**Finding the biaxial strain in the (010) plane at which Zn4S3O (Cm) reaches a given strain normal to the plane**

At which biaxial strain in the (010) plane does the strain normal to the plane of Zn4S3O (Cm) come to 1.2 %, to within 0.2 %? We answer this question with PBEsol+D3 calculations in SIESTA 5.4.2. Runs may be carried out at -2.4, -1.2, +1.2 and +2.4 %, and at no other settings.

At +2.4 %, the initial run gives -2.1 %. We know from physics that a crystal that is stretched in a plane usually gets thinner across it. With the present value too low, the appropriate next setting is +1.2 %, and the calculation there gives -1.0 %.

Drawing a straight line through the two most recent points, we expect the target at roughly -1.2 %. The closest setting we can use is -1.2 %. It gives 1.3 %. The result is within the tolerance, so the target of 1.2 % is met and no further runs are needed.